The task is to find the strain along [001] under uniaxial stress that brings the density of CdO (rock salt) to 8.249 g/cm³, within 0.004 g/cm³. Each run uses r2SCAN in GPAW. Only the settings -4.5, -3, -1.5 and 0 % are available for this search.

At −1.5 %, the first calculation gives 8.220 g/cm³.

So far the result is too low, and stretching a crystal usually lowers its density. The next run therefore uses −3 % and yields 8.249 g/cm³. The value falls within the tolerance of the target, which ends the search.